**Which of the crystals that contain germanium has the wanted minimum direct gap**

Search over 14 crystals that contain germanium. Target minimum direct gap: 3.832 eV within 0.100 eV. Each candidate is a separate PBE calculation in CP2K.

Each candidate's mean atomic mass is known in advance:

| candidate | structure | mean atomic mass (u) |
|---|---|---|
| ZrSiGe2O8 | C2 | 32.71 |
| Si3Ge | Fmm2 | 39.22 |
| TiGe2O6 | C222 | 32.12 |
| Si4Ge | R-3m | 36.99 |
| Zr2HfGeO8 | C222 | 46.80 |
| Hf2GeSnO8 | Cmm2 | 56.36 |
| ZrHf2GeO8 | Amm2 | 54.07 |
| Si7Ge3 | R3m | 41.45 |
| Zn2WGeO6 | R3 | 48.32 |
| Li2In2SiGe3O12 | P1 | 34.07 |
| RbCdGeAs2 | P-1 | 84.07 |
| HfPtGe | half-Heusler | 148.73 |
| ZnGeO3 | R-3 | 37.20 |
| CsGeBr3 | cubic perovskite | 89.05 |

Among crystals that contain germanium, a higher mean atomic mass mostly goes with a smaller minimum direct gap. This is known from earlier results. The search uses it to pick candidates. First: ZnGeO3. Result: 2.105 eV. Too low. So the next pick has a lower mean atomic mass. TiGe2O6, with 32.12 u, gives 3.855 eV. This is the crystal that was looked for. The search ends here.